We search among 12 crystals that contain tellurium for a crystal with a maximum zone-centre phonon frequency without LO shift of 264.6 cm⁻¹, within 8.0 cm⁻¹. We calculate the maximum zone-centre phonon frequency without LO shift for one candidate at a time with r2SCAN in the unnamed plane-wave code. Earlier calculations give the following values of volume per atom for the candidates.

| candidate | volume per atom (Å³) |
|---|---|
| HgCdTe2 (Pmn2_1) | 35.38 |
| Hg3TeSeS (Imm2) | 30.22 |
| CdPbTeSe (P3m1) | 37.74 |
| LiTaCu2Te4 (P-42m) | 29.20 |
| Mg2TeSe (R3m) | 29.89 |
| Ga2Te5 (I4/m) | 32.81 |
| Cd2PbTe2Se (Cm) | 35.47 |
| Cd2Hg2Te3Se (P3m1) | 33.91 |
| Hg2TeSe (P3m1) | 32.55 |
| HgTe (P3_221) | 32.79 |
| CdCu2SiTe4 (I-42m) | 28.00 |
| InAgHg2Te4 (I-42m) | 34.78 |

The choice of candidates follows a trend seen in earlier results for crystals that contain tellurium. In these, a larger volume per atom usually comes with a lower maximum zone-centre phonon frequency without LO shift.

1. The search begins with HgTe, which yields 176.8 cm⁻¹.
2. The result lies below the target, which points to LiTaCu2Te4 with its smaller volume per atom of 29.20 Å³. It yields 353.0 cm⁻¹.
3. A linear estimate from the last two results places the target near a volume per atom of 31.00 Å³. The nearest remaining candidate, Hg3TeSeS with 30.22 Å³, yields 216.4 cm⁻¹.
4. From a straight line through the two most recent results, the target corresponds to a volume per atom of about 29.86 Å³. The closest remaining crystal is Mg2TeSe (29.89 Å³), with a result of 300.1 cm⁻¹.

The results to date and the search rule narrow the volume per atom of the wanted crystal to the range from 29.89 Å³ to 30.22 Å³. No candidate that we have not yet tried falls within it, so the search stops after four runs. The closest value comes from Mg2TeSe, at 300.1 cm⁻¹.